Searching crystals that contain beryllium for a target formation energy

Target: a formation energy of −0.7895 eV/atom ± 0.0200 eV/atom, sought among 9 crystals that contain beryllium. Each candidate is a separate PBEsol calculation in VASP.

Previous calculations supply the mean nearest-neighbour distance of each candidate, shown in the table that follows.

```
candidate           mean nearest-neighbour distance (Å)
ZnBeGaCuS4 (I-4)                                 2.1782
BeAg2SnSe4 (I-42m)                               2.3799
Be2SeSO2 (R3m)                                   1.8833
CaBe2P2 (P-3m1)                                  2.3494
Be4TeO7 (F-43m)                                  1.6548
MgBe3HgS5 (R3m)                                  2.1613
Be2SiSnSb3As (P1)                                2.3874
BeGaCo2 (Heusler)                                2.3565
Zn3BeTe4 (P3m1)                                  2.5540
```

For crystals that contain beryllium, earlier results link a larger mean nearest-neighbour distance to a higher formation energy in most cases, so candidates were chosen with this in mind. First candidate: BeAg2SnSe4, −0.3073 eV/atom. The value is above the target, so ZnBeGaCuS4 is chosen for its smaller mean nearest-neighbour distance of 2.1782 Å. Its result is −0.7773 eV/atom. This crystal meets the target within the tolerance, and the search finished after two runs.